Which of 8 crystals of space group I-43m has a lattice parameter a of 10.080 Å, within 0.100 Å? The lattice parameter a is calculated for one candidate at a time, with PET-OMAD-S in UPET.

The table lists the candidates with their known mean atomic mass.

| candidate | mean atomic mass (u) |
|---|---|
| Na3SbSe4 | 63 |
| Na3AsSe4 | 57 |
| Na3PSe4 | 52 |
| Li3TaO4 | 33 |
| Li3BiO4 | 37 |
| Si | 28 |
| Na3BiSe4 | 74 |
| Cu12As4S13 | 51 |

Among crystals of space group I-43m, a higher mean atomic mass mostly goes with a smaller lattice parameter a, according to earlier results. The search made use of this. The search begins with Li3BiO4, which gives 8.685 Å. The result is too low. The next crystal, Si, has a lower mean atomic mass of 28 u. It yields 10.039 Å. This crystal is the one sought. The search needed two runs in total.